The question here is which of 11 crystals of space group R-3 has a density of 4.7 g/cm³, within 0.1 g/cm³. We calculate the density one candidate at a time, with LDA in VASP.

For every candidate the mean atomic mass is known in advance, as shown here.

```
candidate  mean atomic mass (u)
Si                        28.09
LiNbO3                    29.57
LiAsO3                    25.97
Lu3AlO6                   64.79
LuMo6S8                   67.14
ScAlO3                    23.99
TeSeO6                    37.82
MnAuC2O6                  37.19
YScB2O6                   25.15
YMo6S8                    61.41
FeCoC2O6                  23.48
```

Among crystals of space group R-3, a higher mean atomic mass has mostly gone with a higher density in earlier results, and the search uses this to choose candidates.

1. We start with Si, which gives 2.7 g/cm³.
2. Below target. Going to a higher mean atomic mass, we calculate TeSeO6 (37.82 u) and get 6.1 g/cm³.
3. A linear estimate from the last two results points to a mean atomic mass of roughly 33.81 u. We take MnAuC2O6, at 37.19 u the nearest one left, and obtain 6.1 g/cm³.
4. We need to come down, so we try LiNbO3, whose mean atomic mass of 29.57 u is lower. The calculation gives 4.6 g/cm³.

Since the value is within the tolerance, this is the crystal the search was meant to find.